The task is to find, among 11 crystals of space group R3c, one with an elastic constant C33 of 232.36 GPa (within 7.00 GPa). Candidates are calculated one by one using PBEsol in VASP 6.6.1.

For reference, the table below gives the formation energy of the candidates, taken from earlier calculations.

```
candidate  formation energy (eV/atom)
AlGaS3                         -0.834
GaInS3                         -0.555
AlInS3                         -0.814
ZrZnO3                         -2.641
NaNbO3                         -2.609
AgNO3                          -0.346
MgTiO3                         -3.057
AlGaO3                         -2.549
NaBiO3                         -1.189
LiTaSe3                        -0.765
AlGaSe3                        -0.610
```

In earlier results for crystals of space group R3c, the elastic constant C33 was mostly lower where the formation energy was higher. This helps decide which candidate to try.

We start with AlGaS3 and get 171.04 GPa. That is too low, so next is a crystal with a lower formation energy. This is NaBiO3, at -1.189 eV/atom, and it gives 144.94 GPa. Against the rule of thumb, NaBiO3 ends up further from the target. The formation energy is not the only thing that matters here. Since the result is too low, we turn to NaNbO3, which has a lower formation energy (-2.609 eV/atom). It gives 200.94 GPa. That is below the target. A crystal with a lower formation energy should help, so MgTiO3 (-3.057 eV/atom) is next, giving 266.61 GPa. By a linear estimate, the target needs a formation energy of about -2.823 eV/atom. Among the remaining crystals, ZrZnO3 is closest at -2.641 eV/atom. Its result is 229.55 GPa. That fits the target of 232.36 GPa. The crystal is found after five runs.